## Tuning the volume per atom of EuScMn4P4 (P2/m) by strain along [010] under uniaxial stress

Question: at which strain along [010] under uniaxial stress does the volume per atom of EuScMn4P4 (P2/m) come to 16.068 Å³, within 0.009 Å³? I answer it with SevenNet-0 calculations in SevenNet 0.13.0. The available settings are 0, +0.8, +1.6 and +2.4 %, and nothing in between.

At 0 % the result is 16.014 Å³. I need to correct a value that is too low. Given that stretching a crystal usually gives it more volume, the setting to try is +1.6 %. It yields 16.136 Å³. A straight line through the last two runs reaches the target at about +0.71 %. The nearest setting available is +0.8 %, which gives 16.074 Å³. This is close enough to 16.068 Å³. The search ends after three runs.

The runs described above, in the order they were made:

| strain (%) | volume per atom (Å³) |
|---|---|
| 0 | 16.014 |
| 1.6 | 16.136 |
| 0.8 | 16.074 |